Our task is to locate the biaxial strain in the (100) plane that brings the mean nearest-neighbour distance of TiSn3Se8 (C2/m) to 2.6583 Å, within 0.0010 Å, by means of PBE+D3(BJ) calculations in VASP. Calculations are available only at the following settings: -1, 0, +1 and +2 %.

We begin at +2 %, which yields 2.6769 Å. We know from physics that stretching a crystal usually moves its atoms apart. With the present value too high, the appropriate next setting is 0 %, and the calculation there gives 2.6610 Å. We have moved the right way but have not yet gone far enough. A run at -1 % gives 2.6537 Å. Between the neighbouring settings -1 % and 0 % the result passes through the target value 2.6583 Å, but neither setting brings it within the tolerance. The best available choice is 0 %, which gives 2.6610 Å. A linear estimate between the two results places the target near -0.4 %.